**Determination of the strain along [111] under uniaxial stress required for a target mean nearest-neighbour distance in Si (diamond)**

The strain along [111] under uniaxial stress at which the mean nearest-neighbour distance of Si (diamond) reaches 2.3431 Å, within 0.0009 Å, was determined from PBEsol calculations performed with GPAW. Only the settings -1, 0, +1 and +2 % could be sampled in the calculations.

A first run at 0 % gave 2.3558 Å.

The value obtained so far was too high. Since stretching a crystal usually moves its atoms apart, the search moved to -1 %, which gave 2.3427 Å. With this value, the target is reproduced within the tolerance, and the search was terminated.